We determine the biaxial strain in the (010) plane at which the density of In2TeS (Fmmm) reaches 5.07 g/cm³ to within 0.01 g/cm³, using SevenNet-l3i5 calculations performed with SevenNet. The set of settings at which runs were possible comprises 0, +1, +2 and +3 % and no others.

We begin at 0 %, which gives 5.27 g/cm³. The value obtained so far is too high. Since stretching a crystal usually lowers its density, the next run used +2 %, which gave 5.14 g/cm³. A linear estimate based on the last two runs places the target near +3.1 %. The closest available setting is +3 %, which yields 5.07 g/cm³. The value thus meets the target of 5.07 g/cm³ within the stated tolerance, and the search ends here after three runs.